At which share of Al replaced by In does the lattice parameter a of Al (fcc) reach 4.59 Å, within 0.04 Å? This section answers the question with rSCAN calculations in VASP. Keep in mind that the settings are fixed in advance. Only 0, 25, 75 and 100 % can be used.

At 100 %, the first run gives a value of 4.73 Å. The first run used a setting at one end of the range, and its value came out too high. Only settings on one side remain, so the next run uses 75 %. It gives 4.59 Å. Since this is close enough to 4.59 Å, the search is complete.